The target was a longitudinal speed of sound of 6.14 km/s, within 0.10 km/s, among 10 crystals that contain germanium. Each candidate was calculated separately with HISS in the unnamed plane-wave code. Before the search, the mean nearest-neighbour distance of each candidate was known from earlier calculations. The values were these.

\begin{tabular}{lrr}
\hline
candidate & structure & mean nearest-neighbour distance (Å) \\
\hline
TiNiGe & half-Heusler & 2.415 \\
Ti2NiPtGe2 & P-4m2 & 2.458 \\
TiMnIrGe & F-43m & 2.573 \\
Ti2SiGeO8 & I-4m2 & 1.712 \\
HfMnIrGe & F-43m & 2.663 \\
SiGeSn2O8 & I-4m2 & 1.736 \\
ZrMnIrGe & F-43m & 2.674 \\
TiZn2GeO6 & R3 & 1.885 \\
SrCaGe2O6 & Pmma & 2.017 \\
Ca2SiGeO6 & Fm-3m & 1.940 \\
\hline
\end{tabular}

The choice of candidates followed earlier results for crystals that contain germanium, in which a larger mean nearest-neighbour distance mostly came with a lower longitudinal speed of sound. First, TiNiGe was calculated, giving 6.71 km/s. A result that high called for a larger mean nearest-neighbour distance. The next candidate, TiMnIrGe, with a mean nearest-neighbour distance of 2.573 Å, gave 6.25 km/s. The linear estimate from the last two results pointed to a mean nearest-neighbour distance of about 2.611 Å, and HfMnIrGe, whose mean nearest-neighbour distance was 2.663 Å, came closest of the remaining crystals. It gave 5.29 km/s. The search ended without a match. From the results so far and the rule that guided the search, the wanted crystal was expected to have a mean nearest-neighbour distance between 2.573 Å and 2.663 Å, but none of the untried candidates fell in that range. The closest result was that of TiMnIrGe, at 6.25 km/s.